**Finding a crystal with a given maximum zone-centre phonon frequency without LO shift among crystals of space group P3m1**

The target is a maximum zone-centre phonon frequency without LO shift of 221 cm⁻¹ with a tolerance of 30 cm⁻¹, among 14 crystals of space group P3m1. Calculations use r2SCAN in the unnamed plane-wave code, one candidate at a time.

The mean atomic mass of each candidate is already known:

```
candidate    mean atomic mass (u)
ScIn5N6                      58.6
InAuPd2                     131.2
Cu2RhIr                     105.6
ScAl5N6                      22.0
Sc3GaAs4                     63.0
ScGa5N6                      39.8
Zn3HgTe2Se2                 101.2
Al3Ga3SbAs5                  65.5
Cd3HgS4                      83.3
Si4SnC5                      29.1
TaNbCN                       75.0
GaAgO2                       52.4
Zn8Se3S5                     57.5
Zr2TaC2N                     66.9
```

Earlier results for crystals of space group P3m1 show that those with a higher mean atomic mass mostly have a lower maximum zone-centre phonon frequency without LO shift. This guides the choice. For Zn8Se3S5, the first candidate, the calculated maximum zone-centre phonon frequency without LO shift is 337 cm⁻¹. The last result is above the target, so TaNbCN follows, whose mean atomic mass of 75.0 u is higher. It yields 676 cm⁻¹. The result for TaNbCN moved away from the target, against the rule of thumb, so the mean atomic mass is not all that counts. The search continues. Since the value exceeds the target, we pick Cu2RhIr, with a higher mean atomic mass of 105.6 u. Its result is 252 cm⁻¹. The result lies above the target. A crystal with a higher mean atomic mass comes next, InAuPd2 (131.2 u), and gives 207 cm⁻¹. This crystal is the one that was looked for, so the search ends after four runs.